To find the biaxial strain in the (001) plane that gives BaCuB2O5 (C2) a volume per atom of 14.01 Å³ (within 0.02 Å³), I ran a series of PET-OMat-S calculations in UPET 0.3.1. Of all the settings one might want, only 0, +1.5, +3 and +4.5 % can actually be computed.

At 0 % the result is 13.72 Å³. Here it helps to recall that stretching a crystal usually gives it more volume. The value is currently too low, so the next run uses +1.5 % and gives 13.87 Å³.

A straight line through the last two runs reaches the target at about +2.9 %. The nearest available setting is +3 %, which gives 14.00 Å³. That falls within the tolerance around the target, which ends the search.